## Search over biaxial strain in the (001) plane for a given volume per atom in Si7Ge3 (Imm2)

Tersoff calculations in LAMMPS are used to find at which biaxial strain in the (001) plane the volume per atom of Si7Ge3 (Imm2) equals 20.43 Å³, within 0.05 Å³. Calculations can be carried out only at the following settings: -1.5, 0, +1.5 and +3 %.

The search starts at 0 %, which gives 20.77 Å³.

So far the result is too high, and stretching a crystal usually gives it more volume. This points to −1.5 % as the next setting, which yields 20.43 Å³.

This meets the target of 20.43 Å³ within the tolerance, and no further runs are needed after two runs.